Which of 11 crystals that contain lead has an effective electron mass of 0.61 mₑ, within 0.03 mₑ? To answer this, the effective electron mass is calculated for one candidate at a time with PBEsol in GPAW. Before these calculations, the crystal structures were relaxed with PBE. Earlier calculations provide the band gap of every candidate, as listed in the following table.

| candidate | structure | band gap (eV) |
|---|---|---|
| Pb2B2O5 | P-1 | 2.6 |
| CdPbF4 | P4/mmm | 2.8 |
| HfPbO3 | cubic perovskite | 2.3 |
| Ca2SnPbO6 | Pmm2 | 0.4 |
| MgPb2SeS2 | P3m1 | 0.5 |
| SiPbC2 | P-4m2 | 0.9 |
| PbSO4 | Pmn2_1 | 3.9 |
| PbSb2O6 | R-3m | 2.1 |
| PbClF | P4/nmm | 3.3 |
| Ta2PbO6 | R3 | 2.8 |
| HfAg4SnPb2Se8 | C2 | 0.6 |

Among crystals that contain lead, a larger band gap has mostly gone with a larger effective electron mass in earlier results, and the choice of candidates is guided by this.

The search starts with PbSb2O6, which gives 2.52 mₑ. Since the result exceeds the target, Ca2SnPbO6 is chosen next for its smaller band gap of 0.4 eV. Its value is 0.16 mₑ. A linear estimate from the last two results places the target at a band gap of about 0.7 eV. The nearest remaining candidate is HfAg4SnPb2Se8, at 0.6 eV, which yields 0.60 mₑ. Being within the tolerance, this crystal satisfies the search, and no further candidates are examined.